We search 11 crystals that contain antimony for one with a maximum zone-centre phonon frequency without LO shift of 1001.77 cm⁻¹, give or take 10.00 cm⁻¹, running PET-MAD-S 1.6+D3(BJ) in UPET for one candidate at a time.

Earlier calculations give the mean nearest-neighbour distance for each candidate, listed in the table below.

```
candidate	mean nearest-neighbour distance (Å)
GeSnSb4Te8 (Cm)	2.9715
AlGa4Sb5 (R3m)	2.6440
ScSbI6 (R3)	2.9062
In6Sb2As3P (Pmm2)	2.6602
Al5Sb2P3 (R3m)	2.4348
TaSbO5 (I4mm)	1.8936
BiSb3Te5Se (R3m)	3.0012
AuSbS3 (C2/c)	2.4326
Ga3In2SbAs4 (I-4m2)	2.5323
ZnCdSb3I (Cc)	2.7029
Sb2S3 (R-3m)	2.7027
```

For crystals that contain antimony, earlier results link a larger mean nearest-neighbour distance to a lower maximum zone-centre phonon frequency without LO shift in most cases. That guides which candidate comes next.

We begin the search at AlGa4Sb5, which yields 325.73 cm⁻¹.

We need a higher value and turn to TaSbO5, with a smaller mean nearest-neighbour distance of 1.8936 Å. It returns 1005.84 cm⁻¹.

That matches 1001.77 cm⁻¹, and the search ends with this crystal after two runs.